At which share of O replaced by S does Al2CO (R3m) reach a mean nearest-neighbour distance of 2.0352 Å, within 0.0060 Å? This is answered with PBEsol calculations in VASP 6.6.1. Only the settings 0, 25, 50, 75 and 100 % are available for calculation.

Run 1 is at 25 % and gives 1.9381 Å. Too low a value results. A second run at 75 % is made to find the direction and gives 1.9885 Å. A larger step in the same direction is needed. The run at 100 % gives 2.0335 Å. The target is met within the tolerance. The search ends with this run.